We have 11 films that contain scandium and want one whose minimum direct gap is 1.162 eV, plus or minus 0.060 eV. One candidate at a time, we calculate it with PBE in the unnamed code. So before starting, here is the mean nearest-neighbour distance of each candidate, as found in earlier calculations.

```
candidate        crystal structure    film  mean nearest-neighbour distance (Å)
Sc3AlN4(010)                  C2/m   4.7 Å                                 2.02
ScN(001)                 rock salt   6.8 Å                                 2.20
YSc2N3(010)                   C2/m   9.9 Å                                 2.15
Sc3Al2N5(100)                 C2/m  10.4 Å                                 2.04
Y2Sc3N5(110)                I4/mmm   4.7 Å                                 2.18
Sc2O3(0001)                   R-3c   4.8 Å                                 1.96
CuScO2(11-20)             P6_3/mmc   4.9 Å                                 1.89
ScInN2(11-20)                 P3m1   5.3 Å                                 2.06
Sc2GeTe3Se(100)               Imm2  11.6 Å                                 2.70
Y2ScInN4(100)               I4/mmm   4.8 Å                                 2.23
Y2Sc3AlN6(010)                C2/m  14.6 Å                                 2.17
```

Earlier results for films that contain scandium show that those with a larger mean nearest-neighbour distance mostly have a smaller minimum direct gap. That gives us a way to choose the next candidate.

Let's begin with Sc3Al2N5(100). Its minimum direct gap is 1.282 eV. We're over the target, so the next candidate should have a larger mean nearest-neighbour distance. ScInN2(11-20) has 2.06 Å, and it comes out at 1.125 eV. So this crystal is the match, and the search ends after two runs.